Strain normal to the plane of InBP2 (R3m) as a function of biaxial strain in the (0001) plane

Target: strain normal to the plane of InBP2 (R3m) at 0.9 % ± 0.1 %. Variable: biaxial strain in the (0001) plane. Method PBE+D3, program VASP 6.6.1. Runs are available only at -2, -1, +1 and +2 %.

The first calculation, at -1 %, gives 0.4 %. Value so far is too low. Since a crystal that is stretched in a plane usually gets thinner across it, the next setting is -2 %, which gives 1.0 %. That meets the tolerance. No further runs needed. Exactly 0.9 % would lie near -1.83 %, interpolating between the runs.